The question is at which biaxial strain in the (100) plane the maximum zone-centre phonon frequency without LO shift of Al2CuRu (P4/mmm) reaches 411.45 cm⁻¹, within 2.00 cm⁻¹. I approached it with PET-OMat-S calculations in UPET 0.3.1. No settings other than -3, -2, -1 and 0 % can be used for the runs.

At −1 %, the calculation gives 423.84 cm⁻¹. Because the result is too high and the trend is not yet known, I ran a second calculation at −3 %. The result was 446.79 cm⁻¹. Linearly, the target would be reached at about +0.1 %. The nearest setting available is 0 %, and it yields 412.37 cm⁻¹. With the result inside the tolerance, the search stops at this point.